# Screening crystals that contain tellurium by volume per atom

Which of 10 crystals that contain tellurium reaches a volume per atom of 20.9 Å³, within 0.4 Å³, is settled by calculation. With PBE+U in VASP 6.6.1, the candidates are treated one at a time. The table below gives the mean atomic mass of each candidate, which is known beforehand.

```
candidate    structure  mean atomic mass (u)
Li2V3TeO8       P6_3mc                    30
MnTeO3            Pnma                    46
Mn2Te3O9        P6_3/m                    45
V2Te2O9           Fdd2                    39
Na3Co3TeO8        C2/m                    33
Li4NiTeO6           C2                    26
VAgTe3O12           P2                    43
CsCoTe2O8         C2/m                    48
RbGd2Au3Te5       Cmcm                   148
Co2Te2O9          Fdd2                    40
```

Within crystals that contain tellurium, earlier results show a higher mean atomic mass mostly paired with a larger volume per atom, and this is what guides the choice here.

We begin with Li2V3TeO8 and obtain 11.2 Å³. The value falls short, so we pick CsCoTe2O8, whose mean atomic mass is higher at 48 u. It yields 21.0 Å³. The result meets the target of 20.9 Å³ within the tolerance, and this crystal is the one sought.